Among 12 crystals of three elements, the one with an elastic constant C11 of 90.43 GPa is to be found, to within 4.00 GPa. The candidates are calculated one at a time in GPAW 26.7.0 with r2SCAN+D3(BJ). For each candidate, the formation energy has been calculated before. The values are as follows.

```
candidate        formation energy (eV/atom)
GaIn3Te4 (P3m1)                       -0.43
Ga2TeSe (P3m1)                        -0.53
ZrHfS4 (P3m1)                         -1.89
Al4Se3S (P3m1)                        -0.87
GeBiTe3 (P-31m)                       -0.19
Al3As2P (P3m1)                        -0.64
HfTiS4 (P3m1)                         -1.72
TaPtSe4 (P-3m1)                       -0.66
SiBiTe3 (P-31m)                       -0.22
GaAlP2 (P-4m2)                        -0.62
HfSeS (P3m1)                          -1.73
AlInTe2 (P-6m2)                       -0.43
```

In earlier results for crystals of three elements, crystals with a higher formation energy mostly showed a lower elastic constant C11. Candidates are therefore picked with this trend in mind.

The calculation is first made for ZrHfS4, giving 147.32 GPa. This result is too high, so a crystal with a higher formation energy is chosen next: Al4Se3S, whose formation energy is -0.87 eV/atom. It gives 104.60 GPa. By a linear estimate through the last two points, a formation energy of about -0.53 eV/atom would be needed. Of the candidates not yet calculated, Ga2TeSe comes nearest, at -0.53 eV/atom, and its result is 89.73 GPa. Since the result is close enough to the target, 90.43 GPa, this crystal is taken as the answer.